**Among crystals of space group P4/mmm, a crystal with the wanted degree of spin polarisation near the Fermi level**

Goal: find, among 11 crystals of space group P4/mmm, a crystal whose degree of spin polarisation near the Fermi level is 55 % give or take 2 %. Method: MS2, code: VASP 6.6.1, one crystal per run. We did not relax the structures again here. They come from an earlier relaxation with PBEsol.

The candidates and their known mean atomic mass are listed in the table below.

| candidate | mean atomic mass (u) |
|---|---|
| MnGa2Ru | 73.86 |
| Ba2NbVO6 | 51.45 |
| La2ScFeO6 | 47.46 |
| La2VCuO6 | 48.83 |
| MnGa2Fe | 62.56 |
| La2TiGaO6 | 49.14 |
| Fe5Co3Pt2 | 84.62 |
| Fe6CoPt | 73.64 |
| FeNiPt2 | 126.17 |
| Fe5Co4Pd | 62.14 |
| MnFePd6 | 93.66 |

Earlier results tell us that for crystals of space group P4/mmm, the degree of spin polarisation near the Fermi level is mostly lower when the mean atomic mass is higher. That guides the choice here.

For Fe6CoPt, the first candidate, the degree of spin polarisation near the Fermi level is 29 %. That is too low, so next we take a crystal with a lower mean atomic mass: La2ScFeO6, whose mean atomic mass is 47.46 u. It gives 100 %. A linear estimate from the last two results points to a mean atomic mass of about 64.05 u. The closest remaining candidate is MnGa2Fe, at 62.56 u. It gives 55 %. The result lies within the tolerance, so this crystal is the one we wanted.